# How biaxial strain in its plane controls the film height of BiSbTe2Se (single layer)

Goal of this search: a film height of 7.01 Å for BiSbTe2Se (single layer), with a tolerance of 0.02 Å. The setting varied is biaxial strain in its plane. Calculations use PBE in VASP. Each run must use one of the listed settings. These are -3, -1.5, 0, +1.5 and +3 %.

The search begins at 0 %, with a result of 7.19 Å.

The result is too high. One run says nothing about direction. So -1.5 % is tried. The result is 7.30 Å.

A straight line through the last two runs reaches the target near +2.5 %. The closest available setting is +3 %. It gives 6.97 Å.

Between 0 % and +3 % the target is crossed. So the next run is at +1.5 %. It gives 7.08 Å.

So no available setting works. The neighbours +1.5 % and +3 % bracket 7.01 Å, but both results fall outside the tolerance. +3 % is closest, with 6.97 Å. A straight line through the two results meets the target at roughly +2.5 %.